**Finding a crystal with a set density among crystals of space group Pmn2_1**

This brief looks among 10 crystals of space group Pmn2_1 for one with a density of 5.3 g/cm³, with a tolerance of 0.1 g/cm³. Runs use PET-MAD-S 1.6+D3(BJ) in UPET 0.3.1, one candidate at a time. Each candidate's mean atomic mass is known in advance. The table gives it.

| candidate | mean atomic mass (u) |
|---|---|
| AlInSbAs | 85 |
| Al2SeS | 41 |
| CdHgS2 | 94 |
| GaInAsP | 73 |
| SbAsS3 | 59 |
| Ga3In3Sb2As2P2 | 84 |
| In2TeS | 97 |
| NbVO5 | 32 |
| TaIrTe4 | 147 |
| LiAgH2 | 29 |

I rely on a trend from earlier results for crystals of space group Pmn2_1: those whose mean atomic mass is higher mostly have a density that is higher. First, NbVO5: 4.1 g/cm³. The result is below the target. Next is SbAsS3, whose mean atomic mass is higher at 59 u. It gives 4.1 g/cm³. That is too low, so I turn to a crystal with a higher mean atomic mass: Ga3In3Sb2As2P2, at 84 u. It gives 5.3 g/cm³. It matches the target of 5.3 g/cm³, and I stop after three runs.